This section identifies which of 12 crystals that contain aluminium reaches a transverse speed of sound of 3.795 km/s to within 0.090 km/s. Each candidate is calculated in turn with SevenNet-0 in SevenNet.

Below, each candidate is listed with its known mean atomic mass.

| candidate | structure | mean atomic mass (u) |
|---|---|---|
| Al5Ni4Cu | C2/m | 43.3 |
| AlAuSe2 | R3m | 95.5 |
| ScAlGa4In2O12 | P1 | 38.6 |
| AlGaIn2S6 | P-6m2 | 51.9 |
| AlFe | CsCl type | 41.4 |
| Sc2AlInO6 | R3 | 32.8 |
| MgZrAl2O6 | P4/mmm | 26.5 |
| Al2In3As5 | Imm2 | 77.3 |
| Y2ScAlO6 | P-6m2 | 34.6 |
| Al2In4Sb5P | P3m1 | 96.1 |
| Al2AsP | P3m1 | 40.0 |
| Al3P2N | P3m1 | 26.2 |

The choice of candidates follows a trend from earlier results for crystals that contain aluminium: a higher mean atomic mass mostly comes with a lower transverse speed of sound. The first candidate is Al5Ni4Cu, with a calculated transverse speed of sound of 2.863 km/s. This is below the target, so a crystal with a lower mean atomic mass is next: Al3P2N, with 26.2 u. It gives 3.809 km/s. With a result matching 3.795 km/s, this crystal is the one sought, identified after two runs.